Finding the share of Al replaced by Zn that gives AlGa (Aem2) the wanted lattice parameter b

For AlGa (Aem2), the task is to tune the share of Al replaced by Zn until the lattice parameter b is 4.46 Å to within 0.02 Å. The calculations were done with PBE in VASP. For reference, the setup only allows runs at 0, 25, 50, 75 and 100 %.

First run: 100 %, giving 4.11 Å.

That first value was too low, and because it came from the setting at the edge of the range, there's just one direction left to try. 75 % came next and gave 4.18 Å.

That moved the right way but not far enough, so the next run is further on, at 50 %. It gives 4.24 Å.

That was a step in the right direction but too small. At 25 %, further on, the result is 4.29 Å.

Still not there, though the change went the right way. The next run, at 0 %, gives 4.47 Å.

That sits within the tolerance of the target, so no further runs are needed. Total: five runs.

Here are all the runs described above, in the order I ran them:

```
share replaced (%)  b (Å)
100                  4.11
75                   4.18
50                   4.24
25                   4.29
0                    4.47
```